The task is to find the biaxial strain in the (0001) plane at which Ga8As4P3N (R3m) has a volume per atom of 20.21 Å³, to within 0.04 Å³. The calculations use r2SCAN+D4 in the unnamed code. The choice of settings is limited to -0.75, 0, +0.75 and +1.5 %.

The search begins at +1.5 %, with a result of 20.43 Å³.

It is known that stretching a crystal usually gives it more volume. The value so far is too high, so the next run uses +0.75 %, with a result of 20.19 Å³.

The result lies within the tolerance, and the target of 20.21 Å³ is met after two runs.

For exactly 20.21 Å³, interpolation between the runs gives a setting of about +0.812 %.